Search for a specified volume per atom among crystals that contain gadolinium

The task is to identify which of 15 crystals that contain gadolinium has a volume per atom of 11.805 Å³, within 0.500 Å³. The volume per atom is calculated for one candidate at a time with PBE in VASP.

The mean atomic masses of the candidates are known beforehand and are tabulated below.

\begin{tabular}{lr}
\hline
candidate & mean atomic mass (u) \\
\hline
CeGd2O3 (I-4m2) & 83.8 \\
Gd2AlCo2As (P4mm) & 89.0 \\
Gd2O3 (P6/mmm) & 72.5 \\
GdCuSn (P6\_3mc) & 113.2 \\
GdLuO3 (P3m1) & 76.0 \\
GdFePt (Imma) & 136.1 \\
LaGd3S6 (P3m1) & 80.3 \\
GdGa2InO6 (Cm) & 50.8 \\
GdAlHg (P6\_3/mmc) & 128.3 \\
KGdTeSe (R3m) & 100.7 \\
GdFe2Sb2 (I4/mmm) & 102.5 \\
GdScO3 (Pnma) & 50.0 \\
Gd3AlB (Pm-3m) & 101.9 \\
GdNiRuSi2 (I-4m2) & 74.6 \\
GdAlGa2O6 (Cm) & 42.0 \\
\hline
\end{tabular}

Among crystals that contain gadolinium, a higher mean atomic mass has in earlier results mostly gone with a larger volume per atom. The choice of candidates is guided accordingly. A first calculation, for GdScO3, gives 12.799 Å³. To lower the result, the next crystal has a lower mean atomic mass: GdAlGa2O6, at 42.0 u. Its calculation gives 12.108 Å³. The search is therefore complete, with this crystal as the result after two runs.